Which of 14 crystals of space group I4_1/a that contain oxygen has a lattice parameter a of 5.33 Å, within 0.04 Å? We calculate the lattice parameter a for one candidate at a time with PBE in GPAW 26.7.0. The mean atomic mass is already known for each candidate.

```
candidate	mean atomic mass (u)
HfGeO4	53
ZrHfO4	56
CaSeO4	31
ZrGeO4	38
YVO4	34
GeSnO4	43
RbReO4	56
BaTeO4	55
AgReO4	60
ZrTiO4	34
SnSiO4	35
BaWO4	64
NaReO4	46
ZrSiO4	31
```

For crystals of space group I4_1/a that contain oxygen, earlier results show that a higher mean atomic mass mostly goes with a larger lattice parameter a. This guides the choice.

The first calculation, for BaTeO4, gives a lattice parameter a of 5.75 Å. We need to come down, so we choose GeSnO4, whose mean atomic mass is lower, at 43 u. This gives 4.86 Å. A linear estimate from the last two points gives a mean atomic mass of about 49 u. Of those left, NaReO4 comes nearest, with 46 u. It gives 5.50 Å. No crystal was found. Judging by the results and the search rule, the wanted mean atomic mass lies between 43 u and 46 u. Every untried candidate falls outside this window. The nearest value came from NaReO4, with 5.50 Å.